Here the search runs over 14 crystals of three elements. The aim is a maximum instantaneous d-shell moment of 1.53 μB, within 0.06 μB, and each candidate is calculated separately with PBEsol+DMFT in w2dynamics. Before these calculations were made, the structures were relaxed with r2SCAN, a different method. The DMFT results are for the paramagnetic state at 600 K. We begin from the maximum lasting d-shell moment of the candidates, available from earlier calculations and listed below.

| candidate | structure | max. lasting moment of a d shell (μB) |
|---|---|---|
| Al2CoNi5 | I4/mmm | 0.88 |
| NbNi4P2 | P4_2/mnm | 0.13 |
| Mo2AsC | Pmm2 | 0.17 |
| ZrNbC2 | P-3m1 | 0.08 |
| HfMoSi | P-62m | 0.24 |
| Hf5TiTe6 | P-62m | 0.10 |
| TiTaMo4 | Cmmm | 0.09 |
| SrNi3O4 | P4/mmm | 1.83 |
| CoAuSn2 | P-3m1 | 0.17 |
| CaMnO2 | Pmmm | 4.86 |
| Ti3GeC2 | P6_3/mmc | 0.06 |
| FeCo2Pb | Heusler | 2.68 |
| Ti3PO2 | P-3m1 | 0.39 |
| In3Ni2Au | Cmmm | 0.07 |

For crystals of three elements, previous results indicate that the maximum lasting d-shell moment and the maximum instantaneous d-shell moment tend to rise together, those with a larger maximum lasting d-shell moment mostly having a larger maximum instantaneous d-shell moment. We use this to pick candidates. First we calculate ZrNbC2, which gives 1.66 μB. The result lies above the target. We therefore turn to a crystal with a smaller maximum lasting d-shell moment, namely Ti3GeC2 (0.06 μB), and obtain 1.55 μB. Since the result is within the tolerance, the search has found its crystal.